This record asks which of 10 films with (110) faces has an electron affinity of 1.24 eV, to within 0.10 eV. The electron affinity is calculated for one candidate at a time with HSEsol in VASP 6.6.1. The crystal structures had been relaxed beforehand with PBE, not with the method used for these calculations.

Earlier calculations give the following values of band gap for the candidates:

| candidate | crystal structure | film | band gap (eV) |
|---|---|---|---|
| KI(110) | CsCl type | 15.4 Å | 3.928 |
| Hf2Sn3O10(110) | – | 7 Å, Hf at the surface | 3.118 |
| HgTe(110) | zinc blende | 7.1 Å | 1.288 |
| ZnTe(110) | zinc blende | 13.1 Å | 2.348 |
| BaCl2(110) | fluorite | 7.7 Å | 5.715 |
| Li3Sb(110) | Fm-3m | 9.3 Å | 1.479 |
| CsTlI2(110) | – | 11 Å, Tl at the surface | 3.570 |
| LiAgF2(110) | Pmn2_1 | 8.5 Å | 3.197 |
| Ge6As2N4O3(110) | – | 9 Å, As at the surface | 0.942 |
| CsRbI2(110) | – | 11 Å, Rb at the surface | 4.274 |

Earlier results for films with (110) faces show that those with a larger band gap mostly have a smaller electron affinity, and this guided the choice of candidates. The first candidate is Hf2Sn3O10(110), with an electron affinity of 4.17 eV. As the result exceeds the target, the next candidate has a larger band gap. BaCl2(110) (5.715 eV) yields 1.22 eV. The result lies within the tolerance, which makes this the crystal being looked for.